# Tuning the lattice parameter a of KScSn2O6 (P4/mmm) through the pressure

Which pressure brings the lattice parameter a of KScSn2O6 (P4/mmm) to 3.944 Å, within 0.004 Å? PBEsol calculations in GPAW 26.7.0 give the answer. Settings are limited to 0, 4, 8 and 12 GPa.

A first run at 12 GPa yields 3.888 Å. The value so far is too low. Since pressure usually shortens the lattice parameters, the next run uses 8 GPa, which gives 3.915 Å. A straight line through the two latest runs hits the target at about 3.7 GPa. At 4 GPa, the nearest available setting, the result is 3.944 Å. This is within tolerance of the target, so the search ends.